How the strain along [0001] under uniaxial stress sets the volume per atom of Al3NO3 (R-3m)

We set out to find which strain along [0001] under uniaxial stress gives Al3NO3 (R-3m) a volume per atom of 9.32 Å³, within 0.01 Å³, by calculating with PBE in CP2K 2026.2. The calculations can only be run at a fixed set of settings, however: -1, 0, +1 and +2 %.

The opening run is made at +1 % and returns 9.38 Å³.
Because stretching a crystal usually gives it more volume, a value that is too high points towards -1 %. Running that setting yields 9.25 Å³.
If the last two results are joined by a straight line, the target lies at about +0.1 %. The nearest setting available, 0 %, gives 9.32 Å³.
This falls within the tolerance of the target, and the search ends after three runs.